**Finding the biaxial strain in the (0001) plane at which NbN (NiAs type) reaches a chosen minimum optical phonon frequency**

The aim here is to find the biaxial strain in the (0001) plane at which the minimum optical phonon frequency of NbN (NiAs type) reaches 143.0 cm⁻¹, within 2.0 cm⁻¹. This is done with calculations using PBEsol in VASP 6.6.1. Only a fixed set of settings is available for the runs, namely 0, +1, +2 and +3 %.

At 0 %, the first calculation gives 175.9 cm⁻¹. Since the first result was too high and it came from the setting at the very end of the range, the search had to move in the only direction left. This led to +2 %, which gave 154.6 cm⁻¹. A straight line through the last two runs reaches the target at about +3.1 %. The nearest setting available is +3 %, which gives 143.4 cm⁻¹. This is within the tolerance of the target, so the search ends here.